To pin down the strain along [0001] under uniaxial stress at which MgSiO3 (R-3) had a mean nearest-neighbour distance of 1.8195 Å, within 0.0005 Å, a series of PBEsol runs was made in the unnamed plane-wave code. Only a fixed set of settings was available for the simulations: -2, -1, 0, +1 and +2 %.

The first run, at 0 %, gave 1.8171 Å.

With the current value too low, the search drew on a basic fact: stretching a crystal usually moves its atoms apart. Following it, the next run was made at +2 % and gave 1.8220 Å.

According to a linear estimate from the last two points, the target lay at about +1.0 %. The run at +1 %, the nearest setting, gave 1.8195 Å.

That settled it. The result lay within the tolerance, and three runs had been enough.